Search over biaxial strain in the (001) plane for a target volume per atom in InAs (zinc blende)

The aim is to find the biaxial strain in the (001) plane for which InAs (zinc blende) has a volume per atom of 29.95 Å³, with a tolerance of 0.06 Å³. Each run is a calculation with PET-OMat-S in UPET. Keep in mind that runs exist for -2, -1, 0, +1 and +2 % only.

Starting at −2 %, we obtain 29.07 Å³. Given that the value is too low and that stretching a crystal usually gives it more volume, the appropriate next setting is −1 %. It yields 29.37 Å³. A straight line through the two latest points meets the target at roughly +0.9 %, so the next run is at the nearest available setting, +1 %. It yields 29.94 Å³. With this result the target of 29.95 Å³ is met, and the search ends.